This entry finds the volume per atom at which the band gap of GaSb (zinc blende) reaches 3.23 eV, within 0.03 eV. Calculations with r2SCAN50 in the unnamed plane-wave code supply each value. Only the settings 27.48, 28.052, 29.197, 29.771 and 30.342 Å³ are available for this search.

Starting at 29.197 Å³, the calculation gives 2.89 eV.

This is below the target. One run does not show which way to move, so a second run follows at 30.342 Å³. It gives 2.52 eV.

The last two runs, joined by a straight line, point to about 28.14 Å³. The search takes 28.052 Å³, the nearest available, and obtains 3.15 eV.

The last step moved the right way but not far enough, so the next run goes further, to 27.48 Å³. It gives 3.22 eV.

This result is close enough to 3.23 eV, and the search ends after four runs.